# Finding the strain along [0001] under uniaxial stress that gives GaAs (wurtzite) a target volume per atom

At which strain along [0001] under uniaxial stress does the volume per atom of GaAs (wurtzite) come to 22.78 Å³, within 0.02 Å³? Calculations with PBEsol in VASP 6.6.1 answer the question. A run is possible at -0.75, 0, +0.75 and +1.5 %, and at no setting in between or beyond.

We start at 0 % and obtain 22.66 Å³. The value so far is too low. Since stretching a crystal usually gives it more volume, the search moves to +0.75 %, which gives 22.78 Å³. With this result inside the tolerance, the search is complete.